Goal: find the pressure at which the mean nearest-neighbour distance of TaMo7 (C2/m) is 2.6931 Å, give or take 0.0020 Å. The calculations are done with PBE in SIESTA 5.4.2. The available settings are 0, 4, 8 and 16 GPa, and no others can be run.

At 0 GPa, the first calculation gives 2.7431 Å. Given that pressure usually brings the atoms closer together, and with the last value too high, the search moves on to 4 GPa. That run gives 2.7298 Å.

From a straight line through the last two points, the target should be at roughly 15.0 GPa. At 16 GPa, the nearest setting, we get 2.6939 Å. The target of 2.6931 Å is met within the tolerance, and the search ends here.